**Finding the pressure that gives WMoSe2S2 (R3m) a target band gap**

Aim: find the pressure at which WMoSe2S2 (R3m) has a band gap of 0.523 eV, within 0.010 eV, using RPBE in PySCF. Structures come from an earlier relaxation with PBE+D3(BJ). Settings are limited to 0, 1, 2 and 3 GPa.

A first run at 1 GPa yields 0.584 eV. Too high. One run gives no direction, so the second is at 0 GPa, giving 0.654 eV. The linear estimate from the last two runs is about 1.9 GPa, so the next run is at 2 GPa, the nearest setting: 0.519 eV. This is within tolerance of the target, so the search ends.